The question is which of 13 crystals of space group Imm2 has a maximum zone-centre phonon frequency without LO shift of 626 cm⁻¹, within 10 cm⁻¹. The maximum zone-centre phonon frequency without LO shift is calculated with PET-OMat-S in UPET 0.3.1, one candidate at a time.

Known values of the bulk modulus from earlier calculations are listed for all candidates.

| candidate | bulk modulus (GPa) |
|---|---|
| TaNb2P3 | 189.75 |
| Ca2MgCdPd | 40.32 |
| Ta2SeC | 206.28 |
| TaNbBi2 | 110.32 |
| Ta2Nb2WC5 | 315.27 |
| TaNbMo2P4 | 196.63 |
| Al2GaP3 | 79.40 |
| Ga4InSb2As3 | 49.34 |
| AlIn4P5 | 62.82 |
| Ta2Mo2Si7Ge | 182.20 |
| GaIn4P5 | 61.07 |
| Co3NiCu | 181.83 |
| NaLiAu2Ge2 | 52.46 |

For crystals of space group Imm2, earlier results link the bulk modulus to the maximum zone-centre phonon frequency without LO shift. A higher bulk modulus mostly means a higher maximum zone-centre phonon frequency without LO shift. Candidates are chosen accordingly.

TaNb2P3 is calculated first. It gives 386 cm⁻¹. Too low. The next pick is Ta2Nb2WC5, whose bulk modulus is higher, at 315.27 GPa. It gives 631 cm⁻¹. This crystal is the one sought. The search ends after two runs.